Aim of this experiment: find, among 10 crystals that contain magnesium, one with a basal-plane lattice thermal conductivity at 300 K of 6.1 W/(m K) (tolerance 0.7 W/(m K)). Method: PBEsol in VASP 6.6.1, one candidate after the other.

Earlier calculations already give the Debye temperature for every candidate. These values are collected in the following table.

| candidate | elastic Debye temperature (K) |
|---|---|
| KMgBi (P4/nmm) | 177.1 |
| MgZnO2 (P-6m2) | 506.7 |
| Mg2ZnCd2Te5 (R3m) | 175.6 |
| Ca2MgSe3 (P-3m1) | 340.4 |
| Mg3SeS2 (I-4m2) | 303.6 |
| BaMg2Sb2 (P-3m1) | 249.3 |
| MgBeSe2 (P3m1) | 300.1 |
| MgGa2GeN4 (I-4) | 621.2 |
| MgSiAs2 (I-42d) | 319.5 |
| CaMg2N2 (P-3m1) | 714.5 |

The choice is guided by earlier results for crystals that contain magnesium. In those, crystals with a higher Debye temperature mostly show a higher basal-plane lattice thermal conductivity at 300 K. For MgBeSe2, the first candidate, the basal-plane lattice thermal conductivity at 300 K is 16.7 W/(m K). That is too high, so a crystal with a lower Debye temperature is next: KMgBi, with a Debye temperature of 177.1 K. It gives 3.1 W/(m K). Too low. The next candidate should have a higher Debye temperature, so we take BaMg2Sb2, whose Debye temperature is 249.3 K. Result: 6.4 W/(m K). The search is complete: this is the crystal we were after, found after three runs.